This section describes a search among 12 scandium-doped crystals for a change in volume per atom of -1.1 %, with a tolerance of 0.1 %. Calculations are performed with PBE in Quantum ESPRESSO, one candidate at a time.

The following table lists the distance to the site's neighbours of every candidate, as known from earlier calculations.

| candidate | crystal structure | defect | mean distance to neighbours (Å) |
|---|---|---|---|
| Al4GaInN6 | P3m1 | Sc-doped, cell of 48 atoms | 2.0628 |
| BaZrO3 | cubic perovskite | Sc-doped, cell of 40 atoms | 2.1335 |
| Ca4InBi | P4mm | Sc-doped, cell of 24 atoms | 3.7416 |
| YCu4Au | F-43m | Sc-doped, cell of 24 atoms | 2.9355 |
| HfZn2O4 | spinel | Sc-doped, cell of 28 atoms | 2.0066 |
| YB2 | P6/mmm | Sc-doped, cell of 24 atoms | 2.6528 |
| TiGeO4 | Cmmm | Sc-doped, cell of 24 atoms | 2.0761 |
| Al2GaInO6 | R3 | Sc-doped, cell of 40 atoms | 2.0991 |
| TiRu | CsCl type | Sc-doped, cell of 32 atoms | 2.7189 |
| Zr4H7O | P-43m | Sc-doped, cell of 24 atoms | 2.1029 |
| CaIn2 | P6_3/mmc | Sc-doped, cell of 36 atoms | 3.4753 |
| CaSnO3 | cubic perovskite | Sc-doped, cell of 40 atoms | 2.8113 |

Among scandium-doped crystals, earlier results show that the change in volume per atom is mostly smaller where the distance to the site's neighbours is larger. The candidates are chosen with this in mind. For Sc-doped TiRu, the first candidate, the calculated change in volume per atom is 0.7 %. This result is above the target, so a crystal with a larger distance to the site's neighbours is taken next: Sc-doped CaIn2, whose distance to the site's neighbours is 3.4753 Å. It gives -1.2 %. The search ends here, since this crystal reaches the target of -1.1 % within the tolerance after two runs.